My aim was to find the biaxial strain in the (010) plane for which the band gap of Y2HfTiO7 (Cm) comes to 4.717 eV with an accuracy of 0.009 eV. I did this with rSCAN in GPAW. All structures were taken from an earlier relaxation with PBE. My calculations are limited to the settings -3, -2, -1 and 0 %.

The first calculation was at -2 %, and the result was 4.597 eV. The first result was too low. To see which direction would bring it up, I also calculated at 0 % and got 4.714 eV. That is close enough to the target of 4.717 eV, and the search ended after two runs.